The target is a density of 3.93 g/cm³ for MgCdSeS (P3m1), within 0.01 g/cm³, and the variable to adjust is the biaxial strain in the (10-10) plane. Each run was a calculation with PBE in the unnamed plane-wave code. For this part of the report, the only settings that could be modelled were -2.4, -1.6, -0.8 and 0 %.

The search began with a run at 0 %, giving 3.90 g/cm³.

It is known that stretching a crystal usually lowers its density. As the result up to this point was too low, this pointed towards -1.6 %, which gave 3.97 g/cm³.

A straight line through the last two runs reaches the target at about -0.69 %. The nearest available setting is -0.8 %, which gives 3.93 g/cm³.

As this falls within the tolerance, no further runs were needed.